# Adjusting strain along [1-100] under uniaxial stress to reach a chosen volume per atom for AlInCu2O4 (P-3m1)

For AlInCu2O4 (P-3m1), at which strain along [1-100] under uniaxial stress does the volume per atom come to 12.198 Å³ within 0.010 Å³? This is settled by PBE calculations in the unnamed code. Worth bearing in mind that runs are limited to 0, +1.2, +2.4 and +3.6 %.

Starting at +3.6 %, the result is 12.406 Å³. Because stretching a crystal usually gives it more volume, and the current value is too high, +1.2 % is the setting to try next. It gives 12.262 Å³. The last two runs, joined by a straight line, point to roughly +0.1 %. Running at 0 %, the nearest available, gives 12.191 Å³. This meets the target of 12.198 Å³ to within the tolerance, and the search ends.